This section looks for a crystal among 12 crystals of three elements whose minimum direct gap is 5.065 eV, give or take 0.200 eV. Candidates are calculated one by one with PBEsol in the unnamed plane-wave code. From earlier calculations, we have the following values of formation energy for the candidates.

```
candidate         formation energy (eV/atom)
MgSiN2 (R-3m)                         −1.063
TaCu3S4 (I-42m)                       −0.551
TaVO5 (P-1)                           −2.569
RbAsF6 (R-3)                          −2.473
MgZnO2 (Pmc2_1)                       −2.068
Ca3GeSe4 (Pmmm)                       −1.564
ZnGeO2 (P3m1)                         −1.063
Mg2Zn3Te5 (R3m)                       −0.552
TaBO4 (I4_1/amd)                      −2.795
Lu3NbO7 (Pnma)                        −3.346
ScAl3O6 (R3)                          −3.186
HfCdN2 (P3m1)                         −0.850
```

The choice is guided by earlier results for crystals of three elements: those whose formation energy is higher mostly have a minimum direct gap that is smaller.

We begin with TaCu3S4, whose minimum direct gap comes out as 0.716 eV.

Since the result is below the target, the next candidate should have a lower formation energy. We pick ScAl3O6 (−3.186 eV/atom), which gives 5.262 eV.

This is the crystal we were looking for, so the search stops here.